# HfTeS (single layer): biaxial strain in its plane for a specified minimum direct gap

The biaxial strain in its plane that brings the minimum direct gap of HfTeS (single layer) to 0.76 eV ± 0.01 eV is sought, using PBE in VASP 6.6.1. The answer must come from runs at 0, +0.75, +1.5 and +2.25 %, since these are the only settings that can be computed.

The first run, at 0 %, gives 0.69 eV.

The opening run at the end of the available range fell short of the target. With one side excluded, +1.5 % is tried next. It gives 0.84 eV.

A straight-line estimate gives about +0.70 %. The nearest setting, +0.75 %, yields 0.77 eV.

The result lies within the tolerance, and no further runs are needed.

The table below lists all runs described above, in the order in which they were made.

| strain (%) | minimum direct gap (eV) |
|---|---|
| 0 | 0.69 |
| 1.5 | 0.84 |
| 0.75 | 0.77 |